Goal: a Debye temperature of 557 K, within 40 K, among 11 crystals of space group Cm. Candidates are calculated singly with LDA in the unnamed plane-wave code. The following table gives the known mean atomic mass for every candidate.

| candidate | mean atomic mass (u) |
|---|---|
| Zn2HgSeS2 | 79.07 |
| HfTi2Pb3O9 | 69.32 |
| Si7Ge3 | 41.45 |
| Li3PSeS3 | 28.37 |
| B2PN | 16.65 |
| ScAlGa2O6 | 30.74 |
| Si7Ge3SnC5 | 37.08 |
| Li3PSe3S | 40.10 |
| B4P3N | 18.77 |
| B4PN3 | 14.53 |
| Mg2HgSeS2 | 65.38 |

Earlier results hold a useful trend for crystals of space group Cm. Their Debye temperatures mostly fall as their mean atomic masses rise, so a higher mean atomic mass points to a lower Debye temperature, and this guides the choice.

First comes Si7Ge3, whose Debye temperature is 511 K. Too low, so we move to a lower mean atomic mass. For Li3PSe3S, with 40.10 u, the result is 216 K. The result for Li3PSe3S moved away from the target, against the rule of thumb. So the mean atomic mass is not all that counts, and the search goes on. Since the value is too low, we move to B4P3N, which has a lower mean atomic mass (18.77 u). The result is 1117 K. Linear estimate for the mean atomic mass: about 32.03 u. The nearest remaining candidate, ScAlGa2O6 at 30.74 u, gives 595 K. That meets the tolerance. The search ends here after four runs.